### Search for a target minimum direct gap in a set of crystals of space group R3m that contain phosphorus

This brief records a search among 10 crystals of space group R3m that contain phosphorus for a minimum direct gap of 2.321 eV (tolerance 0.080 eV). Each candidate is calculated in turn with SIESTA at the PBE level. The geometries were not optimised in these runs but taken from relaxations performed with PBEsol. For all candidates, the mean atomic mass is available in advance, as follows.

| candidate | mean atomic mass (u) |
|---|---|
| In5As2P3 | 81.69 |
| Al2In3P5 | 55.33 |
| GaIn6P7 | 69.68 |
| Al6GaP7 | 32.03 |
| Ca3BiPO8 | 37.55 |
| Al4GaSb4P | 69.57 |
| B2PN | 16.65 |
| Ca3AsPO8 | 27.24 |
| Al3In2As3P2 | 59.73 |
| Al2In2As3P | 67.42 |

The selection is guided by a trend seen in earlier results for crystals of space group R3m that contain phosphorus: those with a higher mean atomic mass tend to have a smaller minimum direct gap.

1. For the first candidate, Al3In2As3P2, the minimum direct gap comes out as 1.109 eV.
2. Being too low, the last result points to a lower mean atomic mass. Al6GaP7, with 32.03 u, is calculated next and gives 2.279 eV.

This crystal therefore meets the requirement, and the search concludes after two runs.